# LaSbTe (P4/nmm): finding the biaxial strain in the (110) plane for a given volume per atom

The volume per atom of LaSbTe (P4/nmm) is to be brought to 31.88 Å³, within 0.08 Å³, by choosing the biaxial strain in the (110) plane. Each run is a PET-OMat-S calculation in UPET. Restrict the search to -1.6, -0.8, 0, +0.8 and +1.6 %, since these are the only settings at which runs can be carried out.

Starting at 0 %, the calculation gives 31.44 Å³. At present the value is too low. It is known that stretching a crystal usually gives it more volume, so the search moves to +1.6 %. This gives 32.25 Å³. A straight line through the last two runs reaches the target at about +0.87 %. The nearest available setting is +0.8 %, which gives 31.85 Å³. This is within the tolerance of the target, so the search ends here.